**Searching crystals that contain copper for a wanted formation energy**

We want to find which of 13 crystals that contain copper has a formation energy of -2.266 eV/atom, within 0.100 eV/atom. We calculate the formation energy for one candidate at a time with SevenNet-0 in SevenNet. The following table shows the mean nearest-neighbour distance of the candidates, which earlier calculations provide.

\begin{tabular}{lrr}
\hline
candidate & structure & mean nearest-neighbour distance (Å) \\
\hline
SmCuSn & P6\_3mc & 2.809 \\
CaCuAuSn2 & P2/c & 2.773 \\
Ti2AlCuO6 & P4/mmm & 2.048 \\
InCu3O2 & Pmma & 1.935 \\
Li3CuF6 & R-3 & 1.942 \\
Ba2CuAg3O4 & C2/m & 2.125 \\
CuBr & Pa-3 & 2.478 \\
Li3CuF6 & Pna2\_1 & 1.929 \\
Cu2Pt3 & P-3m1 & 2.539 \\
NiCu2Ag & F-43m & 2.573 \\
Cu3Ag3Sn2 & Amm2 & 2.751 \\
Co2CuSn & Heusler & 2.575 \\
CoCu3 & Cu3Au type & 2.553 \\
\hline
\end{tabular}

Among crystals that contain copper, a larger mean nearest-neighbour distance mostly goes with a higher formation energy, according to earlier results. This guides which candidate I pick next.

We start with InCu3O2, whose formation energy comes out at -0.517 eV/atom.

To bring the result down, we look for a crystal with a smaller mean nearest-neighbour distance. Li3CuF6 (Pna2_1), at 1.929 Å, gives -2.305 eV/atom.

That is close enough to -2.266 eV/atom, and the search ends with this crystal.